### Setting the work function of NbCrSe4 (single layer) by adjusting the biaxial strain in its plane

The aim is to find the biaxial strain in its plane giving NbCrSe4 (single layer) a work function of 5.16 eV, accurate to 0.01 eV. Each run is a PBEsol calculation in GPAW. The runs are restricted to -1.2, 0, +1.2 and +2.4 %. No other settings can be used.

The search begins with a run at 0 %, giving 5.08 eV. This is below the target. With only one point, the direction is not yet clear, so we try +2.4 % next, which gives 5.25 eV. Drawing a straight line through the last two results puts the target at roughly +1.1 %. We therefore run at +1.2 %, the closest setting available, and get 5.15 eV. This meets the target of 5.16 eV within the tolerance, so no further runs are needed.